For Ga4InAs5 (I-4), the share of As replaced by P is sought that brings the density to 4.79 g/cm³, within 0.05 g/cm³, using PBEsol calculations in VASP. Only the settings 0, 20, 60, 80 and 100 % can be computed.

A first calculation at 0 % returns 5.39 g/cm³.

An extreme setting was tried first and returned a value above the target. The search continues on the one side left, with 60 %, which gives 4.79 g/cm³. The value falls within the tolerance, and no further runs are needed.